We search for the biaxial strain in the (0001) plane that gives RbMgF3 (P6_3/mmc) a band gap of 6.61 eV within 0.03 eV. The band gap is calculated with PBEsol in SIESTA 5.4.2. Only the settings -1.2, 0, +1.2 and +2.4 % are available for calculation.

The first run, at -1.2 %, gives 6.92 eV.

At the starting setting, which lies at one end of the range, the value came out too high. All remaining candidates lie on one side of this setting. Of these, +1.2 % was run next. Its result is 6.67 eV.

A larger step in the same direction is needed. The run at +2.4 % gives 6.53 eV.

The results for +1.2 % and +2.4 % lie on either side of the target of 6.61 eV. These two settings are neighbours in the available set. Both results miss the tolerance. The nearer one belongs to +1.2 % and equals 6.67 eV. The target would be reached at about +1.7 % on a straight line between them.